### Identification of a crystal with a given volume per atom among crystals that contain iron

This section searches 13 crystals that contain iron for a volume per atom of 15.4 Å³ within 0.3 Å³, calculating one candidate at a time with PBE in CP2K.

Known values of the mean atomic mass for the candidates are as follows.

| candidate | structure | mean atomic mass (u) |
|---|---|---|
| FeRh | CsCl type | 79.38 |
| La2Al8Fe | P4/mmm | 49.96 |
| MnFeNi2 | P4/mmm | 57.04 |
| FeRu2Sn | Heusler | 94.17 |
| FeOsSb3As | Pm | 114.38 |
| LaFeSi | P4/nmm | 74.28 |
| LuFePO | P4/nmm | 69.45 |
| AlFe | CsCl type | 41.41 |
| FeNi3 | Cu3Au type | 57.98 |
| LaTaFe4Si4 | C2/m | 65.56 |
| Fe2Cu2SbAs | P4mm | 72.58 |
| FeS | NiAs type | 43.95 |
| Sc3Hf3FeTe2 | Amm2 | 109.04 |

Among crystals that contain iron, a higher mean atomic mass has mostly gone with a larger volume per atom in earlier results, and the choice is made accordingly.

1. Starting with LaFeSi, one obtains 20.4 Å³.
2. Since the value is too high, the search moves to a lower mean atomic mass and takes FeS (43.95 u), which yields 12.4 Å³.
3. A straight line through the two latest results reaches the target at a mean atomic mass near 55.32 u. With 57.04 u, MnFeNi2 is the nearest remaining candidate and gives 12.0 Å³.
4. The rule of thumb fails for MnFeNi2, whose result moved away from the target. Factors other than the mean atomic mass evidently contribute, and further candidates are examined. Being below the target, the result points to a crystal with a higher mean atomic mass. For Fe2Cu2SbAs, with 72.58 u, the calculation gives 15.5 Å³.

Since this crystal matches the target of 15.4 Å³, the search concludes with it.